### Searching single layers for a given effective hole mass

Using VASP with PBEsol, the effective hole mass is calculated for one of 11 single layers after another, until one comes within 0.100 mₑ of 2.960 mₑ.

For each candidate, the minimum direct gap is known from earlier calculations:

```
candidate      minimum direct gap (eV)
ZnBiSbTe4                          0.8
BiSbAs2Te3Se3                      0.8
W3MoO8                             1.9
KBiCl4                             2.9
ScTa2BiS4O4                        1.8
CaHBr                              4.1
AlCl3                              5.6
GeSnPCl                            1.3
WMoO4                              1.8
WO2                                1.9
PbSb2Te4                           1.0
```

Among single layers, a larger minimum direct gap has mostly gone with a larger effective hole mass in earlier results. That is a useful guide for picking the next candidate.

The first candidate is ZnBiSbTe4, and its effective hole mass comes out as 0.365 mₑ. To bring the value up, a crystal with a larger minimum direct gap is needed. CaHBr, with a minimum direct gap of 4.1 eV, gives 2.931 mₑ. This is the crystal that was being looked for, so the search ends here.